Finding a crystal with the wanted volume per atom among crystals that contain gallium

Among 12 crystals that contain gallium, we want one whose volume per atom comes to 20.44 Å³, within 0.60 Å³. Calculations run one candidate at a time with LDA in CP2K.

We already have the mean atomic mass for all candidates, as listed below.

```
candidate           mean atomic mass (u)
GaIn4Sb2As3 (Cm)                     100
GaInTeSe (Ima2)                       98
GaCuSe2 (P-4m2)                       73
GaGeSb3Te7 (P3m1)                    117
AlGaPN (I-4m2)                        35
AlGa2As3 (I-4m2)                      65
GaIn2As2P (I-4m2)                     80
YGa6 (Pm-3m)                          72
Ga4AsP3 (P-43m)                       56
Al2Ga4SbAs2P3 (Cm)                    58
AlGaIn2N4 (Cm)                        48
Ga3InSb2As2 (P3m1)                    90
```

To pick the next candidate, it helps that in earlier results for crystals that contain gallium, those with a higher mean atomic mass mostly had a larger volume per atom.

First up is GaGeSb3Te7, with a volume per atom of 29.05 Å³. The result is too high, so the next mean atomic mass should be lower. GaCuSe2 has 73 u. It gives 21.12 Å³. Drawing a straight line through the last two points, the target should sit at a mean atomic mass near 69 u. The closest remaining candidate is YGa6 at 72 u, which gives 27.80 Å³. The result for YGa6 moved away from the target, against the rule of thumb, so the mean atomic mass is clearly not all that counts. We carry on with the search. Being too high, this points towards a lower mean atomic mass. The candidate AlGaIn2N4, with a mean atomic mass of 48 u, gives 12.85 Å³. A linear estimate based on the last two results gives a mean atomic mass of roughly 60 u. Among those left, Al2Ga4SbAs2P3 is closest at 58 u. Its result is 21.84 Å³. A straight line through the last two results puts the target at a mean atomic mass of about 56 u. Of the candidates left, Ga4AsP3 comes nearest (56 u), and it gives 20.31 Å³. With that, the crystal we were after is found, after six runs.